# Finding the pressure that sets the density of MgCdSn2S4 (Cmmm)

This search determines the pressure that brings the density of MgCdSn2S4 (Cmmm) to 5.043 g/cm³ (tolerance 0.030 g/cm³). Each run is an r2SCAN calculation in VASP. Runs are available only at 0, 2, 4, 6 and 8 GPa.

At 2 GPa, the starting point, the result is 4.926 g/cm³. The result so far is too low. Since pressure raises the density, the next run uses 4 GPa, which gives 5.054 g/cm³.

This is within the tolerance, and the search ends. Linear interpolation between the runs places the exact value of 5.043 g/cm³ at about 3.83 GPa.